The aim of this search is to find the pressure at which the volume per atom of AuSbAsCl (P3m1) reaches 21.9 Å³, within 0.1 Å³. Each run is a PBE+D3(BJ) calculation in GPAW 26.7.0. The set of settings for which runs can be carried out is fixed to 0, 2, 4 and 6 GPa.

The starting point is 0 GPa, and the result there is 22.8 Å³. Because pressure lowers the volume per atom, and the value so far is too high, the workflow moves to 4 GPa. This run gives 21.2 Å³. From the last two runs, a linear estimate puts the target at about 2.3 GPa. The run is made at 2 GPa, the nearest available setting, and gives 21.9 Å³. This meets the target: at 2 GPa, the result is 21.9 Å³. In total, three runs were needed.

Each run mentioned above is summarised in the table that follows, in the order it was made.

```
pressure (GPa)  volume per atom (Å³)
0                               22.8
4                               21.2
2                               21.9
```